**Setting the band gap of ScInO3 (R-3) by varying the biaxial strain in the (0001) plane**

At what biaxial strain in the (0001) plane does the band gap of ScInO3 (R-3) reach 3.012 eV, to within 0.006 eV? We answer this with PBEsol calculations in FLEUR. Calculations are available only at -1, -0.5, 0, +0.5 and +1 %, so the answer has to be one of these settings.

We begin at -1 % and obtain 3.030 eV.

The first run used a setting at the end of the available range, and its result was too high. Only settings on one side therefore remain, and the next to try is -0.5 %, which gives 3.001 eV. So the search ends without a match. Between -1 % and -0.5 % the result passes through 3.012 eV, but neither setting lands within the tolerance. The nearer is -0.5 % (3.001 eV). Interpolating linearly, the target would be met at about -0.69 %.